The goal is a volume per atom of 15.553 Å³, within 0.020 Å³, for ScIn3N4 (Cm). The setting to adjust is the biaxial strain in the (001) plane, and each run uses PET-OMat-S+D3(BJ) in UPET. You may choose from 0, +0.8, +1.6 and +2.4 %, and no other settings are possible.

The first run, at 0 %, gives 15.374 Å³.

So far the result is too low, and it is known that stretching a crystal usually gives it more volume. The search therefore continues with +0.8 % and obtains 15.504 Å³.

The last step went the right way but not far enough, so the next run is at +1.6 %. It gives 15.626 Å³.

Between the neighbouring settings +0.8 % and +1.6 %, the results bracket 15.553 Å³, yet both miss the tolerance. Of the two, +0.8 % comes closest with 15.504 Å³. Interpolating linearly, the target would be reached near +1.12 %.